The question is which of 8 crystals with the spinel structure reaches a minimum direct gap of 3.64 eV within 0.08 eV. Calculations with LAK in VASP 6.6.1 address one candidate at a time. The crystal structures were relaxed beforehand with r2SCAN.

Candidates and their known mean atomic mass:

```
candidate  mean atomic mass (u)
MgIn2O4                    45.4
MgRh2O4                    42.0
CaIn2O4                    47.7
ZnRh2O4                    47.9
Ga2CdO4                    45.1
Sc2CdO4                    38.0
CdRh2O4                    54.6
CdAl2O4                    32.9
```

Earlier results for crystals with the spinel structure show that those with a higher mean atomic mass mostly have a smaller minimum direct gap. This guides the choice of candidates.

Starting with ZnRh2O4, the calculation gives 1.60 eV.

The value is too low. CdAl2O4, with a lower mean atomic mass of 32.9 u, comes next and gives 3.64 eV.

This crystal is the one sought. Search complete.